### Finding the biaxial strain in the (001) plane that gives Si3GeO8 (Immm) a target mean nearest-neighbour distance

For Si3GeO8 (Immm), the biaxial strain in the (001) plane is varied until the mean nearest-neighbour distance reaches 1.805 Å within 0.001 Å. Each run is a PBEsol calculation in Quantum ESPRESSO 7.5. At present, the runs are limited to 0, +0.75, +1.5 and +2.25 %.

At 0 %, the starting run gives 1.779 Å. So far the result is too low, and stretching a crystal usually moves its atoms apart. This points to +1.5 % as the next setting. It gives 1.797 Å. Drawing a straight line through the last two results puts the target near +2.17 %. The closest setting on offer, +2.25 %, gives 1.804 Å. That result is close enough to 1.805 Å, and the search stops after three runs.

In the order in which they were made, the runs described above are as follows.

| strain (%) | mean nearest-neighbour distance (Å) |
|---|---|
| 0 | 1.779 |
| 1.5 | 1.797 |
| 2.25 | 1.804 |